Finding the pressure at which CdZnS2 (P-4m2) reaches a target mean nearest-neighbour distance

The question here is at which pressure the mean nearest-neighbour distance of CdZnS2 (P-4m2) reaches 2.364 Å, within 0.002 Å. Calculations with Stillinger-Weber in LAMMPS 22 Jul 2025 are used to answer it. Within this work, runs are possible at 0, 1.5, 3 and 4.5 GPa and at no other settings.

With 0 GPa as the first setting, the result is 2.402 Å.

It is known that pressure usually brings the atoms closer together. With the present value too high, the next run therefore uses 3 GPa, which yields 2.374 Å.

According to a linear estimate from the last two runs, the target lies near 4.1 GPa. The closest available setting, 4.5 GPa, gives 2.363 Å.

With this value inside the tolerance, the search is complete after three runs.